Consider Sr2HfSnO6 (P4/mmm). Calculations with PET-MAD-S 1.6 in UPET 0.3.1 are used to find the pressure at which its density equals 7.253 g/cm³, to within 0.020 g/cm³. Only the settings 0, 3, 6, 9 and 12 GPa are open to calculation, so the search proceeds over this list alone.

Our first run is made at 0 GPa, and it gives 6.905 g/cm³. So far the value is too low. Since pressure raises the density, the next setting should lie on the side that corrects this, and we therefore try 3 GPa, which gives 7.028 g/cm³. Drawing a straight line through the last two results, we expect the target near 8.5 GPa. We therefore run at 9 GPa, the closest setting available, and obtain 7.254 g/cm³. That is close enough to 7.253 g/cm³ to meet the tolerance, and the search is therefore finished.